Finding the strain along [001] under uniaxial stress that gives WMo3 (P2/m) a chosen transverse strain

Suppose we want the transverse strain of WMo3 (P2/m) to be -0.55 %, within 0.07 %. At which strain along [001] under uniaxial stress does this happen? We find out through calculations with r2SCAN, run in VASP 6.6.1. Only -2.4, -1.2, +1.2 and +2.4 % are available as settings for the runs, and any answer must be chosen from among them.

To get started, we calculate at -2.4 % and obtain 0.73 %. Since the result so far is too high and since a crystal that is stretched in one direction usually shrinks across it, the sensible next step is +1.2 %. Running it gives -0.34 %. A straight line through the last two runs reaches the target at about +1.9 %. The nearest setting available is +2.4 %, and it gives -0.69 %. The search stops at this point because the target -0.55 % falls between the results of the neighbouring settings +1.2 % and +2.4 %, and both lie outside the tolerance. The closer one is +2.4 %, giving -0.69 %. Interpolating along a straight line between the two results places the target at about +1.9 %.